We want the density of TaVC2 (I4_1/amd) to come to 10.35 g/cm³, within 0.01 g/cm³, by changing the strain along [100] under uniaxial stress. Calculations with PET-OMat-S in UPET show when it does. Keep in mind that runs can be done at -2, -1, 0, +1 and +2 % and nowhere in between.

The search begins at -1 %, which gives 10.41 g/cm³.

The current value is too high. Since stretching a crystal usually lowers its density, we choose 0 %, and the result is 10.35 g/cm³.

This meets the target within the tolerance, and the search ends.